The question addressed here is at which biaxial strain in the (010) plane the volume per atom of Si9GeC2 (Cm) reaches 16.5 Å³, within 0.1 Å³, and it is answered by r2SCAN calculations in the unnamed plane-wave code. Calculations are available only at -3, -1.5, 0, +1.5 and +3 %, so the answer can be given only in terms of these settings.

The first run, at -1.5 %, gives 16.2 Å³. It is established that stretching a crystal usually gives it more volume. As the value found up to this point is too low, the search continued at 0 %, where the calculation gave 16.6 Å³. Since this agrees with the target of 16.5 Å³ within the tolerance, no further runs are needed. Between the runs already made, the value of exactly 16.5 Å³ would be reached at roughly -0.38 %, according to an interpolation.